Finding the biaxial strain in the (001) plane at which CdCu2GeTe4 (I-4) attains a chosen minimum direct gap

At what biaxial strain in the (001) plane does CdCu2GeTe4 (I-4) reach a minimum direct gap of 0.36 eV, within 0.01 eV? I addressed this with a series of HSEsol calculations in VASP. The crystal structures were relaxed beforehand with r2SCAN. Calculations can be carried out only at the following settings: -4.5, -3, -1.5 and 0 %.

The first run, at -1.5 %, gave 0.45 eV.

The result is too high, but one point cannot show the direction of change, so I added a run at -4.5 %. This gave 0.36 eV. The result agrees with the target within the tolerance, and the search was complete after two runs.